Calculations with GFN1-xTB in tblite 0.8.0 are used to identify the biaxial strain in the (0001) plane that brings the mean nearest-neighbour distance of WSe2 (P6_3/mmc) to 2.5101 Å, within 0.0010 Å. Calculations can be performed only at the following settings: -3, -2, -1 and 0 %.

The search begins at −1 %, where the result is 2.5135 Å. It is known that stretching a crystal usually moves its atoms apart. As the value at this stage is too high, the search proceeds to −3 %, which gives 2.5023 Å. Drawing a straight line through the two most recent runs gives an estimate of about −1.6 %. Of the available settings, −2 % lies nearest, and the run there gives 2.5077 Å. No available setting reproduces the target of 2.5101 Å within the tolerance. It lies between the results for the neighbouring settings −2 % and −1 %, of which −2 % comes closer, giving 2.5077 Å. A straight line through the two results reaches the target at approximately −1.6 %.